Calculations with PBE in the unnamed plane-wave code were used to find at which pressure the volume per atom of TiO2 (rutile) came to 9.5 Å³, within 0.1 Å³. At no setting other than 0, 2.1, 22.5 and 30 GPa was a run possible.

A first calculation at 2.1 GPa yielded 10.5 Å³.

The result up to this point was too high. Because pressure lowers the volume per atom, the setting was changed to 30 GPa. This gave 9.5 Å³.

The result lay within the tolerance around the target of 9.5 Å³, so no further run was made.